My question here is simple: what pressure brings the lattice parameter a of Pt (fcc) to 3.85 Å, give or take 0.01 Å? To find out, I ran WC calculations in SIESTA 5.4.2. The settings available to me were limited to 0, 5, 10 and 20 GPa.

I started at 5 GPa and got 3.91 Å. So far the value was too high. It is well established that pressure usually shortens the lattice parameters, so the next setting to try was 10 GPa, and it gave 3.88 Å.

The direction was right, the distance too short. At 20 GPa, further on, I get 3.85 Å. That result lies within the tolerance, so three runs were all it took.